### A crystal with a chosen Debye temperature, picked from crystals that contain titanium

Question: which of 11 crystals that contain titanium has a Debye temperature of 289.4 K, within 20.0 K? The Debye temperature is calculated with MACE-MPA-0 in MACE 0.3.16, one candidate at a time.

Earlier calculations give the volume per atom of each candidate:

| candidate | structure | volume per atom (Å³) |
|---|---|---|
| ZrTiGe | Cmcm | 18.3 |
| Ti3V3Al2C4 | P3m1 | 11.8 |
| TiTaW2 | P4mm | 16.8 |
| Zr2TiTa5Si4 | Cmm2 | 16.9 |
| Ti2CoCu | P4/mmm | 13.9 |
| TiTaNbIr9 | P4mm | 15.0 |
| TiNb2CN2 | I4mm | 10.6 |
| Ba2LaTi3O8 | P4/mmm | 13.7 |
| ZrTi2NbGe4O16 | I222 | 12.2 |
| TiWN | P3m1 | 12.0 |
| Ti3CN2 | P2_1/m | 9.7 |

For crystals that contain titanium, earlier results indicate that the Debye temperature is mostly lower where the volume per atom is larger. The search uses this to decide which candidate to try.

Run 1 is Ba2LaTi3O8. Its Debye temperature comes out as 489.5 K. That is too high. So the next candidate has a larger volume per atom: TiTaW2, with 16.8 Å³. It gives 291.4 K. This crystal meets the target. Done.